This example asks at which biaxial strain in the (001) plane the minimum direct gap of Al2CdSe4 (I-4) equals 2.63 eV, to within 0.01 eV. We answer it by calculations in GPAW with r2SCAN. Calculations are available only at the following settings: -0.8, 0, +0.8 and +1.6 %.

The search begins at 0 %, where the result is 2.66 eV. This is too high, and a single run does not show which way to go. So a second run is made at +1.6 %. It gives 2.55 eV. From a straight line through the two most recent results, the target lies at about +0.44 %. So the next run is at +0.8 %, the nearest available setting. It gives 2.62 eV. With this, the target of 2.63 eV is met within the tolerance, and the search is complete.